**Finding the biaxial strain in the (110) plane that gives Sr3ZrHf2O9 (P4/mmm) a set volume per atom**

Find, with MACE-MPA-0 in MACE, the biaxial strain in the (110) plane that gives Sr3ZrHf2O9 (P4/mmm) a volume per atom of 14.261 Å³ within 0.020 Å³. The available settings are -2.25, -1.5, -0.75 and 0 %, and no others.

Start at -1.5 %, which gives 14.115 Å³. Because stretching a crystal usually gives it more volume, a value that is too low calls for 0 %. Result: 14.393 Å³. Drawing a straight line through the last two results gives roughly -0.71 %. The closest setting, -0.75 %, yields 14.254 Å³. This is within the tolerance of the target, so the search ends.